Finding the share of Ag replaced by Zn at which YAg (CsCl type) reaches a target lattice parameter c

Calculations with PBEsol in GPAW were used to determine the share of Ag replaced by Zn at which YAg (CsCl type) attains a lattice parameter c of 6.173 Å, within 0.005 Å. Within this study, runs can be made at 0, 33.3, 66.7 and 100 % and at no other setting.

Starting from 66.7 %, we obtain 6.138 Å. Being too low, the result alone does not indicate the way to go, so we tried 33.3 % next and obtained 6.171 Å. Since this result is within the tolerance, no further runs were needed. In total, the search took two runs.